**Determination of the biaxial strain in the (010) plane at which TiWAs2 (Imm2) attains a specified in-plane stress**

At what biaxial strain in the (010) plane does the in-plane stress of TiWAs2 (Imm2) reach 1.944 GPa, within 0.300 GPa? Calculations with PBEsol in VASP are used to answer this. The available runs are limited to the settings -1, -0.5, +0.5 and +1 %.

The search begins at +1 %, which gives 2.430 GPa.

It is known that more stretching needs more tensile stress. With the current value too high, the appropriate next setting is therefore +0.5 %, giving 1.087 GPa.

No available setting meets the target. Settings +0.5 % and +1 % are adjacent and bracket 1.944 GPa, yet both miss it by more than the tolerance. The nearer result, 2.430 GPa, comes from +1 %, and a straight line between the two results crosses the target at roughly +0.82 %.